In this exercise, we look for the biaxial strain in the (0001) plane at which AlGaInSb3 (P3m1) has a density of 5.40 g/cm³, to within 0.02 g/cm³. The calculations use PBEsol in VASP 6.6.1. In this exercise, calculations are limited to -3.6, -2.4, -1.2 and 0 %.

The first run, at 0 %, gives 5.18 g/cm³.

So far the value is too low. Since stretching a crystal usually lowers its density, the next run uses -1.2 %, which gives 5.27 g/cm³.

Drawing a straight line through the last two results, we expect the target at about -2.9 %. We run at the closest available setting, -2.4 %, and get 5.36 g/cm³.

That moved toward the target, but not far enough. The next run is further on, at -3.6 %, and gives 5.46 g/cm³.

Between -3.6 % and -2.4 % there is no other setting to try, and the target of 5.40 g/cm³ falls between their results. Neither result is within the tolerance. We report -2.4 % as the closest, with 5.36 g/cm³, and note that a straight line between the two results crosses 5.40 g/cm³ at about -2.9 %.